Which of 12 crystals that contain tin has a shear modulus of 44.2 GPa, within 1.0 GPa? The shear modulus is calculated for one candidate at a time, with LDA in CP2K.

For each candidate, the formation energy is already known from earlier calculations. The values are:

```
candidate   structure  formation energy (eV/atom)
Si3GeSn2         Imm2                        0.11
CdSnSb2         I-42d                        0.00
SiSnC            C2/m                        0.52
Ge5Sn2C           R3m                        0.34
TiSnS4           Imma                       -0.93
Ge2SnS3            Cm                       -0.38
TiSnSe2S2        P2/m                       -0.81
SiGe4Sn3        P-43m                        0.06
GeSnSeS          P3m1                       -0.28
GeSn6C             Pm                        0.43
Cs2HgSnTe4      I-42m                       -0.61
Ge4Sn           I-4m2                        0.04
```

Among crystals that contain tin, a higher formation energy mostly goes with a higher shear modulus. This is known from earlier results. The search uses it to pick candidates. The first candidate is CdSnSb2. Its shear modulus comes out as 21.0 GPa. The result is below the target. SiSnC has a higher formation energy (0.52 eV/atom) and is tried next. It gives 74.7 GPa. The two latest results on a straight line point to a formation energy near 0.22 eV/atom. Of the remaining crystals, Si3GeSn2 is closest, with 0.11 eV/atom. It gives 44.3 GPa. The target was 44.2 GPa. This crystal meets it. No further candidates are needed.